Which of 12 crystals that contain selenium has a maximum zone-centre phonon frequency without LO shift of 505.28 cm⁻¹, within 7.00 cm⁻¹? The maximum zone-centre phonon frequency without LO shift is calculated with PET-MAD-S 1.6+D3(BJ) in UPET for one candidate at a time. Previously calculated mean nearest-neighbour distances of the candidates are as follows.

| candidate | structure | mean nearest-neighbour distance (Å) |
|---|---|---|
| Bi3SbSe6 | R3m | 2.872 |
| WSeS | P-6m2 | 2.468 |
| W2MoSeS5 | Cm | 2.416 |
| SiSe2 | Ibam | 2.279 |
| WSeS | P6_3mc | 2.450 |
| GeSnSe3S | P3m1 | 2.593 |
| Mg7Se3S4 | R3m | 2.470 |
| Sn4SeS7 | P3m1 | 2.584 |
| Al2Se2BrCl | Pmm2 | 2.461 |
| MgZnSe2 | P3m1 | 2.474 |
| Ge4SeS7 | P3m1 | 2.419 |
| MgHgTeSe | R3m | 2.684 |

For crystals that contain selenium, earlier results indicate that maximum zone-centre phonon frequencies without LO shift mostly fall as mean nearest-neighbour distances rise. Candidates are chosen accordingly.

WSeS (P6_3mc) is calculated first: 414.68 cm⁻¹. The value is too low. W2MoSeS5, with a smaller mean nearest-neighbour distance of 2.416 Å, comes next and gives 423.80 cm⁻¹. Below target. SiSe2, whose mean nearest-neighbour distance is smaller at 2.279 Å, gives 510.09 cm⁻¹. This is the crystal that was sought. The search ends.